We look for the biaxial strain in the (11-20) plane at which the mean nearest-neighbour distance of Nb5N6 (P6_3/mcm) equals 2.107 Å, allowing a tolerance of 0.002 Å. The answer comes from calculations with LDA in VASP. The data set covers the settings -1.5, 0, +1.5 and +3 % and no others.

A first calculation at 0 % yields 2.129 Å. Because stretching a crystal usually moves its atoms apart, a result that is too high tells us which side to search on. The next run uses -1.5 % and gives 2.106 Å. This meets the target within the tolerance, and the search stops after two runs.